### Locating, among crystals that contain sulfur, a crystal of given minimum direct gap

Among 10 crystals that contain sulfur, I looked for one with a minimum direct gap of 0.20 eV within 0.04 eV, calculating the minimum direct gap with revPBE+D3 in GPAW 26.7.0 for one candidate at a time. From earlier calculations, I compiled the volume per atom of all candidates, as listed below.

```
candidate  structure  volume per atom (Å³)
ZnS         wurtzite                 19.25
AgBiS2          R-3m                 22.27
Zn2SeS          P3m1                 20.72
Cd2TeS          P3m1                 29.21
GaSBr           Pmmn                 23.19
Cd4SeS3         P3m1                 25.52
Zn4SeS3         P3m1                 20.00
Ga2SeS        P6_3mc                 23.58
AgAsS2          R-3m                 18.90
In2S3           R-3c                 22.39
```

Earlier results for crystals that contain sulfur show that those with a larger volume per atom mostly have a smaller minimum direct gap. I used this trend to guide the choice of candidates.

I began with Cd4SeS3 and found a minimum direct gap of 1.00 eV. The value exceeds the target. I therefore chose a candidate with a larger volume per atom, namely Cd2TeS (29.21 Å³), and obtained 0.21 eV. With this result inside the tolerance, I identified this crystal as the one sought.